**Finding the strain along [001] under uniaxial stress that gives Si8Ge3C5 (Cm) a desired density**

Calculations with r2SCAN in VASP are used to determine the strain along [001] under uniaxial stress at which Si8Ge3C5 (Cm) reaches a density of 3.768 g/cm³, allowing a deviation of 0.004 g/cm³. Calculations are available only at -2.4, -1.2, 0, +1.2 and +2.4 %, so the answer can be given only in terms of these settings.

A first calculation at −1.2 % gives a value of 3.828 g/cm³.

The present value is too high. Given that stretching a crystal usually lowers its density, the appropriate step is towards 0 %, and the run at that setting returned 3.805 g/cm³.

A linear estimate based on the last two runs puts the target near +1.9 %. Since the closest setting available is +2.4 %, the run is made there, with a result of 3.768 g/cm³.

This falls within the tolerance around the target of 3.768 g/cm³, so the search closes after three runs.